SiS2 (I-42d), volume per atom. Want 21.050 Å³, within 0.030 Å³. Will scan biaxial strain in the (001) plane. PBE+D3(BJ) calculations in CP2K 2026.2. The available settings are -1.5, -0.75, 0, +0.75 and +1.5 %. Nothing in between can be run.

Started at 0 %. Result: 20.922 Å³. So far the value is too low. We know that stretching a crystal usually gives it more volume. That points to +0.75 %, which gives 21.062 Å³.

The result is within the tolerance. The search is finished after two runs. For exactly 21.050 Å³, interpolation gives about +0.686 %.